The target is a density of 8.491 g/cm³ for LuYGaN3 (Imm2), with a tolerance of 0.030 g/cm³. The pressure is varied, and each setting is calculated with PBE in VASP. Only the values 0, 3, 6, 9 and 12 GPa can be sampled in the calculations.

The search begins at 3 GPa, which gives 8.237 g/cm³. The value is too low at this point. We moved to 9 GPa, since pressure raises the density. The new value is 8.498 g/cm³. This result lies close enough to the target of 8.491 g/cm³. The search stops after two runs.